The question was which of 14 crystals of three elements has a transverse speed of sound of 1.27 km/s, to within 0.10 km/s. I calculated the transverse speed of sound for one candidate at a time with SevenNet-0+D3(BJ) in SevenNet.

Here are the candidates with their mean atomic mass, which we already know:

<table>
<tr><th>candidate</th><th>structure</th><th>mean atomic mass (u)</th></tr>
<tr><td>YScN2</td><td>P4/mmm</td><td>40</td></tr>
<tr><td>Al2AsP</td><td>P-4m2</td><td>40</td></tr>
<tr><td>KTaO3</td><td>Cmmm</td><td>54</td></tr>
<tr><td>BaSnO3</td><td>cubic perovskite</td><td>61</td></tr>
<tr><td>Si6SnC7</td><td>R3m</td><td>27</td></tr>
<tr><td>MgHgTe2</td><td>P3m1</td><td>120</td></tr>
<tr><td>ZnCd2O3</td><td>Imm2</td><td>56</td></tr>
<tr><td>Bi3AsO7</td><td>P-1</td><td>74</td></tr>
<tr><td>K2PdF6</td><td>Fm-3m</td><td>33</td></tr>
<tr><td>RbKS</td><td>P4/nmm</td><td>52</td></tr>
<tr><td>HfGeO4</td><td>C2/m</td><td>53</td></tr>
<tr><td>ZrSi5N8</td><td>F-43m</td><td>25</td></tr>
<tr><td>TiNiSn</td><td>half-Heusler</td><td>75</td></tr>
<tr><td>Al3Ga4As7</td><td>P1</td><td>63</td></tr>
</table>

Within crystals of three elements, earlier results point to a lower transverse speed of sound for those with a higher mean atomic mass in most cases, so I used that as a guide. ZrSi5N8 was calculated first and gave a transverse speed of sound of 4.47 km/s. Too high, so I moved to a crystal with a higher mean atomic mass, namely Bi3AsO7 (74 u), which gave 2.14 km/s. Since the result is above the target, I picked TiNiSn, whose mean atomic mass is higher, at 75 u. It came out at 1.98 km/s. With the result too high, I turned to MgHgTe2, which has a higher mean atomic mass (120 u), and obtained 1.22 km/s. So this is the crystal in question, and the search ended after four runs.